We search 14 crystals of the CsCl type for one with a Fermi velocity of 4.56 ×10⁵ m/s, give or take 0.20 ×10⁵ m/s, running PBE+SOC in Elk 10.4.9 for one candidate at a time. Before these calculations, another method, PBEsol, relaxes the crystal structures. The table below gives the mean atomic mass, known in advance, for each candidate.

```
candidate  mean atomic mass (u)
MnAl                      40.96
MnNi                      56.82
MgAg                      66.09
SrMg                      55.96
HfRu                     139.78
YCu                       76.23
ScAg                      76.41
ZrRu                      96.15
SrTl                     146.00
MnAu                     125.95
YMg                       56.61
YAu                      142.94
MnZn                      60.16
SrCd                     100.02
```

For crystals of the CsCl type, earlier results link a higher mean atomic mass to a higher Fermi velocity in most cases. That guides which candidate comes next.

The calculation for MnNi, our first pick, gives 2.94 ×10⁵ m/s. The result lies below the target. Next is ScAg, whose mean atomic mass is higher (76.41 u), and it yields 4.38 ×10⁵ m/s. That matches 4.56 ×10⁵ m/s, and the search ends with this crystal after two runs.